## Target pressure of Ga (Pm-3m): determination of the volume per atom

Target: a pressure of -0.3 GPa for Ga (Pm-3m), within 0.5 GPa, set by volume per atom. Runs use RPBE in the unnamed plane-wave code. Calculations are available only at 18.55, 19.393, 20.046, 20.236, 21.08 and 23.609 Å³.

The first run, at 23.609 Å³, gives -3.3 GPa. Because a smaller volume means a higher pressure, a value that is too low calls for a move to 20.236 Å³. That setting gives 1.5 GPa. By a straight line through the last two results, the target lies at about 21.50 Å³. Run at the nearest setting, 21.08 Å³: 0.0 GPa. This meets the target within the tolerance, and no further runs are needed.